For La2V2O9 (C2/m), we look for the pressure that brings the lattice parameter c to 6.1253 Å, to within 0.0100 Å, using PBEsol calculations in VASP. Runs can be done only at 0, 2.5, 5, 7.5 and 10 GPa, and at no other settings.

We start at 0 GPa, which gives 6.4074 Å. So far the result is too high, and pressure usually shortens the lattice parameters. That points to 5 GPa, and the run there gives 6.2850 Å. Using a straight line through the two latest runs, the estimate is about 11.5 GPa. The nearest setting available is 10 GPa. Result: 6.1320 Å. This result is within tolerance, and the search is done.

Here are all the runs from above, in the order they were carried out.

```
pressure (GPa)   c (Å)
0               6.4074
5               6.2850
10              6.1320
```